Calculations with PBEsol in VASP determine at which share of Zn replaced by Mg the density of ZnS (wurtzite) reaches 2.435 g/cm³ within 0.100 g/cm³. Calculations are available only at 0, 16.7, 50, 83.3 and 100 %.

At 100 %, the first run yields 2.079 g/cm³.

The value from the first run, made at an extreme setting, is below the target. The search therefore moves to the settings on one side, starting with 83.3 %, which gives 2.390 g/cm³. The result matches the target of 2.435 g/cm³ within tolerance, and no further runs are needed.